### Matching a required formation energy within crystals that contain zinc

For 11 crystals that contain zinc, the formation energy is computed one by one with PBE using Quantum ESPRESSO, until a value of −0.2344 eV/atom within 0.0500 eV/atom is found.

The mean atomic mass of each candidate is already known and is listed below.

```json
[
  {"candidate": "Ta2ZnSi", "structure": "Pmmm", "mean atomic mass (u)": 113.84},
  {"candidate": "Mn2ZnCdTe4", "structure": "R3m", "mean atomic mass (u)": 99.76},
  {"candidate": "MgZn2CdO4", "structure": "P3m1", "mean atomic mass (u)": 41.43},
  {"candidate": "ZnCuSeS", "structure": "P3m1", "mean atomic mass (u)": 59.99},
  {"candidate": "ZnPbO2", "structure": "P3_121", "mean atomic mass (u)": 76.14},
  {"candidate": "SrZn2N2", "structure": "P-3m1", "mean atomic mass (u)": 49.28},
  {"candidate": "ZnBeSe2", "structure": "P3m1", "mean atomic mass (u)": 58.08},
  {"candidate": "Mg2ZnHgO4", "structure": "I4mm", "mean atomic mass (u)": 47.32},
  {"candidate": "Li2Zn2AgAu", "structure": "P-6m2", "mean atomic mass (u)": 74.91},
  {"candidate": "Zn2Cd2Te2SeS", "structure": "Pmm2", "mean atomic mass (u)": 90.23},
  {"candidate": "MgZnF4", "structure": "Cmmm", "mean atomic mass (u)": 27.61}
]
```

Earlier results for crystals that contain zinc show that a higher mean atomic mass mostly goes with a higher formation energy. This is used to guide the choice of candidates.

1. A first calculation is made for ZnPbO2, giving −1.1235 eV/atom.
2. Too low a value calls for a higher mean atomic mass, and Mn2ZnCdTe4, with 99.76 u, is calculated next, yielding −0.2641 eV/atom.

The crystal looked for is thus identified, its result matching the target of −0.2344 eV/atom.